Target: maximum zone-centre phonon frequency without LO shift of ZrHfS4 (P-3m1) equal to 338.6 cm⁻¹ (tolerance 2.0 cm⁻¹). Varied: biaxial strain in the (0001) plane. Method: LDA, SIESTA. Runs exist for 0, +1.5, +3 and +4.5 % only. Other settings are not covered.

At +4.5 %, the first calculation yields 315.5 cm⁻¹. Result of the first run, at an extreme setting: too low. Settings on one side are therefore excluded, and +3 % is run next. It gives 327.5 cm⁻¹.

A linear estimate based on the last two runs gives +1.6 %. The closest available setting is +1.5 %. It yields 338.5 cm⁻¹. With 338.5 cm⁻¹ at +1.5 %, the target of 338.6 cm⁻¹ is met after three runs.